Mean nearest-neighbour distance of Hf2TiGeO8 (Cm) tuned by biaxial strain in the (001) plane

Calculations with r2SCAN in VASP were used to find the biaxial strain in the (001) plane that brought the mean nearest-neighbour distance of Hf2TiGeO8 (Cm) to 1.8915 Å, within 0.0005 Å. Only the settings -0.5, 0, +0.5 and +1 % were available for runs.

A first calculation at 0 % gave 1.8953 Å.

Result too high. Because stretching a crystal usually moves its atoms apart, the search moved to -0.5 %, which returned 1.8918 Å. The search ended here, since the result was inside the tolerance. Total: two runs.